Finding the biaxial strain in the (001) plane that gives MgSeO4 (Cmcm) a set minimum direct gap

At which biaxial strain in the (001) plane does MgSeO4 (Cmcm) reach a minimum direct gap of 2.906 eV, within 0.010 eV? LDA calculations in VASP 6.6.1 answer this. Structures: relaxed with PBE before these calculations. Runs are possible only at -1.5, 0, +1.5 and +3 %.

The first run, at 0 %, gives 2.862 eV. Too low, so a probe at -1.5 % follows and gives 2.905 eV. This lies within the tolerance. Done after two runs.